Notes on biaxial strain in the (001) plane and the target volume per atom of ScN (rock salt)

Goal for ScN (rock salt): find the biaxial strain in the (001) plane that gives a volume per atom of 11.040 Å³, to within 0.050 Å³. Runs are done in VASP at the PBE level. Calculations are limited to -3, -1.5, 0, +1.5 and +3 %.

The first setting tried is 0 %, which gives 11.529 Å³. Current value too high. As stretching a crystal usually gives it more volume, -3 % is the setting to try now. It gives 11.036 Å³. Target reached, and the search ends after two runs.